For TiFePbBiO6 (Imm2), we look for the biaxial strain in the (001) plane that gives a band gap of 1.56 eV, accepting a deviation of 0.01 eV. The runs are done with VASP at the r2SCAN level. For this question, only the settings 0, +1, +2 and +3 % are open to us in the runs.

We begin with 0 %, which yields 1.45 eV.

We started at the edge of the range of settings, and the value obtained there falls short of the target. This leaves only one side open. The second step therefore takes +2 %, and the calculation returns 1.56 eV.

Since this value is within the tolerance, we stop here, after two runs.